Among 11 crystals that contain nitrogen, we seek a crystal whose minimum direct gap equals 4.464 eV to within 0.100 eV. Candidates are calculated one after the other with r2SCAN+rVV10, using VASP 6.6.1. For each candidate, the table below gives the formation energy obtained in previous calculations.

| candidate | structure | formation energy (eV/atom) |
|---|---|---|
| GaInN2 | P-62m | 0.0566 |
| YGaN2 | P3m1 | −1.0774 |
| InBN2 | C2/m | −0.1842 |
| CuCNO | Cm | −0.3136 |
| ScBN2 | Pmm2 | −0.9235 |
| GaBN2 | C2/m | −0.5920 |
| Al5GaN6 | P31m | −1.5703 |
| AlGa2BN4 | P3m1 | −0.6652 |
| YAl4GaN6 | P3m1 | −1.4395 |
| Y3Sc2Ga3N8 | Cm | −1.4151 |
| Al3B4N7 | Cm | −1.0973 |

Among crystals that contain nitrogen, a higher formation energy has mostly gone with a smaller minimum direct gap in earlier results, and the choice is made accordingly. The first candidate is Al3B4N7, whose minimum direct gap comes out as 3.916 eV. Since the value is too low, the search moves to a lower formation energy and takes Y3Sc2Ga3N8 (−1.4151 eV/atom), which yields 1.820 eV. Against the expected tendency, Y3Sc2Ga3N8 lies further from the target than the previous candidate. The formation energy is thus not the only factor, and the search goes on. Being below the target, the result points to a crystal with a lower formation energy. For Al5GaN6, with −1.5703 eV/atom, the calculation gives 4.429 eV. The crystal thus meets the target of 4.464 eV, and no further candidate is examined.